Target: a defect formation energy of 4.772 eV, within 0.200 eV. Candidates: 14 nitrogen vacancies. Method: PET-OMat-S in UPET, one calculation per candidate. For every candidate, earlier calculations provide the outward shift of the neighbours, listed below.

| candidate | crystal structure | defect | mean outward shift of neighbours (Å) |
|---|---|---|---|
| YScInN3 | I4mm | N vacancy (next to 4 In, 1 Sc and 1 Y), cell of 29 atoms | 0.00 |
| TaNbCN | Pmm2 | N vacancy, cell of 31 atoms | 0.03 |
| YSc2InN4 | P2/m | N vacancy (next to 2 In, 3 Sc and 1 Y), cell of 31 atoms | 0.04 |
| Sc5InN6 | P2/m | N vacancy (site 3 of 4), cell of 23 atoms | 0.06 |
| Nb2N | P-31m | N vacancy (site 2 of 2), cell of 26 atoms | 0.01 |
| GaAlN2 | Cm | N vacancy (site 4 of 6), cell of 35 atoms | 0.02 |
| Ta5NbN6 | Pm | N vacancy (site 1 of 6), cell of 23 atoms | -0.01 |
| Y2ScAlN4 | R3m | N vacancy (site 1 of 8), cell of 47 atoms | 0.08 |
| B2PN | Cm | N vacancy (site 1 of 3), cell of 23 atoms | 0.26 |
| Si5GeN8 | F-43m | N vacancy (next to 4 Si), cell of 27 atoms | 0.03 |
| TaNb2N3 | Amm2 | N vacancy (next to 2 Nb and 4 Ta), cell of 29 atoms | 0.01 |
| ScAl3Ga2N6 | C2/m | N vacancy (site 2 of 2), cell of 35 atoms | -0.02 |
| HfN | I4/mmm | N vacancy, −1% biaxial strain in the (001) plane, cell of 31 atoms | 0.00 |
| ZrNCl | – | N vacancy, sheet, cell of 23 atoms | 0.03 |

Previous results for nitrogen vacancies point to a simple pattern. Where the outward shift of the neighbours is larger, the defect formation energy is mostly higher as well, and the search follows that.

The first candidate is the N vacancy in Nb2N, with a defect formation energy of 0.716 eV. Too low, so the next pick has a larger outward shift of the neighbours. That is the N vacancy in B2PN, at 0.26 Å, and it comes out at 4.690 eV. That matches 4.772 eV closely enough, so this crystal is the one.